## Search among crystals of space group P-3m1 for a wanted maximum zone-centre phonon frequency without LO shift

The task was to find which of 8 crystals of space group P-3m1 had a maximum zone-centre phonon frequency without LO shift of 172.0 cm⁻¹, within 20.0 cm⁻¹. The maximum zone-centre phonon frequency without LO shift was calculated with SevenNet-0 in SevenNet for one candidate at a time. Before the search began, we collected the volume per atom of each candidate from earlier calculations, as shown in the table.

```
candidate   volume per atom (Å³)
ZrMo3N4                    10.64
Cu3Pt2                     15.52
Au3Bi2                     24.98
AgAuPd2Sn2                 18.71
Ni2PtSi6                   14.19
LiAg5F6                    14.13
Zr2MoN3                    11.53
TiNb2C3                    11.04
```

The choice of the next candidate followed earlier results for crystals of space group P-3m1, in which a larger volume per atom was mostly accompanied by a lower maximum zone-centre phonon frequency without LO shift.

First, Au3Bi2 was calculated, giving a maximum zone-centre phonon frequency without LO shift of 106.5 cm⁻¹. Because the last result was too low, AgAuPd2Sn2, with a smaller volume per atom of 18.71 Å³, was calculated next and gave 127.3 cm⁻¹. The result was below the target, and we moved to a smaller volume per atom with Cu3Pt2 (15.52 Å³), which gave 229.1 cm⁻¹. The search ended without a match. From the results so far and the rule that guided the search, the wanted crystal was expected to have a volume per atom between 15.52 Å³ and 18.71 Å³, but none of the untried candidates fell in that range. The closest result was that of AgAuPd2Sn2, at 127.3 cm⁻¹.